The task is to find, among 9 crystals that contain bromine, one with a formation energy of -1.0944 eV/atom, within 0.0600 eV/atom. Candidates are calculated one after another with PBE in GPAW 26.7.0. From earlier calculations we already know the mean nearest-neighbour distance of every candidate, as the following table shows.

| candidate | structure | mean nearest-neighbour distance (Å) |
|---|---|---|
| Rb2SrPbBr6 | P2_1/c | 3.14 |
| Cs2LiSbBr6 | Amm2 | 2.92 |
| K6BrCl5 | P2/m | 3.18 |
| Ag2Hg2BrCl3 | Pmm2 | 2.72 |
| Na4BrN | P-6m2 | 2.65 |
| Y2HgP2Br2 | R3m | 2.71 |
| Ag2SeBr6 | Fm-3m | 2.80 |
| LiCrAsBr | P3m1 | 2.62 |
| CsRbLi4Br6 | C2/m | 2.76 |

For crystals that contain bromine, earlier results suggest that the formation energy is mostly lower where the mean nearest-neighbour distance is larger. We use this as a guide. The first candidate is LiCrAsBr, and its formation energy comes out as -0.5933 eV/atom. The value is too high. CsRbLi4Br6, whose mean nearest-neighbour distance is larger at 2.76 Å, comes next and gives -1.7049 eV/atom. We next take Y2HgP2Br2, whose mean nearest-neighbour distance of 2.71 Å is closest to the linear estimate of 2.68 Å from the last two results. It gives -1.1337 eV/atom. This crystal therefore meets the target of -1.0944 eV/atom, and the search is complete.